**Mean nearest-neighbour distance of SiGe (P3m1) as a function of biaxial strain in the (10-10) plane**

The task is to find the biaxial strain in the (10-10) plane at which the mean nearest-neighbour distance of SiGe (P3m1) reaches 2.409 Å, within 0.002 Å. PBEsol calculations in GPAW 26.7.0 provide the answer. The setup permits calculations at -1, 0, +1 and +2 % and at no other settings.

A first calculation at 0 % returns 2.390 Å.

The current result is too low, and stretching a crystal usually moves its atoms apart. The search therefore tries +2 % next and obtains 2.409 Å.

That meets the target of 2.409 Å within the tolerance, and the search stops.